**Candidates for a given Young's modulus among crystals of space group P-4m2 that contain carbon**

The question addressed is which of 16 crystals of space group P-4m2 that contain carbon has a Young's modulus of 285.13 GPa, within 7.00 GPa. The Young's modulus is calculated one candidate at a time with PET-OMat-S in UPET 0.3.1. Earlier calculations provide the formation energy of every candidate, as shown below.

| candidate | formation energy (eV/atom) |
|---|---|
| Li2Co3Ni3C2 | −0.03 |
| Sc2Co3Ru3C2 | −0.29 |
| Fe3Co3Pb2C2 | 0.26 |
| HfTaC2 | −0.27 |
| TiSiC2 | −0.04 |
| TaSiC2 | 0.15 |
| MoSiC2 | 0.36 |
| Ge3C | 0.51 |
| GeSnPbC | 0.77 |
| Si4GeC3 | 0.06 |
| HfSiC2 | −0.02 |
| VGeSnC | 0.55 |
| Sc2Fe3Ru3C2 | −0.23 |
| Mg2Co3Ni3C2 | −0.12 |
| Y3V3Tl2C2 | −0.10 |
| GePb4C3 | 1.20 |

In choosing candidates, use is made of earlier results for crystals of space group P-4m2 that contain carbon, in which a lower Young's modulus was mostly found where the formation energy was higher.

A first calculation was made for Ge3C, giving 124.80 GPa.

To bring the result up, a candidate with a lower formation energy is needed. The next calculation is for Sc2Co3Ru3C2, with a formation energy of −0.29 eV/atom, and gives 284.26 GPa.

The target of 285.13 GPa is met by this crystal, so the search is ended here.